To find which of 9 crystals that contain aluminium had a minimum direct gap of 1.6 eV (tolerance 0.2 eV), I calculated the minimum direct gap candidate by candidate using VASP with r2SCAN+rVV10. The geometries came from an earlier relaxation with r2SCAN. The table below gives the known mean atomic mass of each candidate.

\begin{tabular}{lrr}
\hline
candidate & structure & mean atomic mass (u) \\
\hline
AlGaIn2Sb4 & Cm & 101.67 \\
La2ScAl3O9 & P-3m1 & 36.51 \\
Al7As6P & R3m & 47.81 \\
AlGa2Sb2As & Imm2 & 80.81 \\
YAlO3 & P6\_3/mmc & 32.78 \\
Al2O3 & C2/m & 20.39 \\
AlGaAg2O4 & P-3m1 & 47.06 \\
Al4As2PN & Cm & 37.84 \\
AlGaIn2As4 & Cm & 78.25 \\
\hline
\end{tabular}

I relied on a trend seen in earlier results for crystals that contain aluminium: a higher mean atomic mass mostly came with a smaller minimum direct gap. My first pick was La2ScAl3O9, with a result of 2.6 eV. Since the value was too high, I went for Al7As6P, with a higher mean atomic mass of 47.81 u. It came out at 2.5 eV. Too high, so I moved to a higher mean atomic mass and tried AlGaIn2As4, whose mean atomic mass is 78.25 u. The result was 0.7 eV. No untried candidate had a mean atomic mass between 47.81 u and 78.25 u, which is where the results and the search rule placed the crystal we were after. I closed the search at that point. The closest value came from Al7As6P, at 2.5 eV.